### A crystal with a set change in volume per atom, chosen from bromine-doped crystals

Among 14 bromine-doped crystals, the aim is to find a crystal with a change in volume per atom of 5.324 %, within 0.300 %. The calculations use r2SCAN in VASP 6.6.1 and treat one candidate at a time. For each candidate, the distance to the site's neighbours is already known from earlier calculations and is given below.

| candidate | crystal structure | defect | mean distance to neighbours (Å) |
|---|---|---|---|
| Zr2As3Se | P4mm | Br-doped, cell of 24 atoms | 2.93 |
| Cd3TeSe2 | P-3m1 | Br-doped, cell of 24 atoms | 3.05 |
| Cs2NaLaCl6 | Fm-3m | Br-doped, cell of 30 atoms | 2.88 |
| NiO | rock salt | Br-doped, cell of 32 atoms | 2.32 |
| CdZnS2 | P3m1 | Br-doped, cell of 36 atoms | 2.80 |
| Nb2PC | P6_3/mmc | Br-doped, cell of 32 atoms | 2.73 |
| BiSeI | Pnma | Br-doped, cell of 24 atoms | 3.04 |
| Ag2HgSiSe2S2 | C2 | Br-doped, cell of 32 atoms | 2.30 |
| GeSnSb2Te5 | Cm | Br-doped, cell of 36 atoms | 3.16 |
| TlCl | Cmcm | Br-doped, cell of 24 atoms | 3.26 |
| CdO | rock salt | Br-doped, cell of 32 atoms | 2.63 |
| SrClF | P4/nmm | Br-doped, cell of 24 atoms | 3.32 |
| PdSbSe | P2_13 | Br-doped, cell of 24 atoms | 2.77 |
| Ge2TeSe | R3m | Br-doped, cell of 28 atoms | 3.13 |

Since earlier results for bromine-doped crystals show that those with a larger distance to the site's neighbours mostly have a smaller change in volume per atom, the distance to the site's neighbours of each candidate offered a guide to where its change in volume per atom would lie.

The first candidate is Br-doped PdSbSe, and its change in volume per atom comes out as 1.369 %. This is too low, so a crystal with a smaller distance to the site's neighbours is next: Br-doped NiO, whose distance to the site's neighbours is 2.32 Å. It gives 5.453 %. The crystal therefore meets the condition, and no further candidates need to be checked.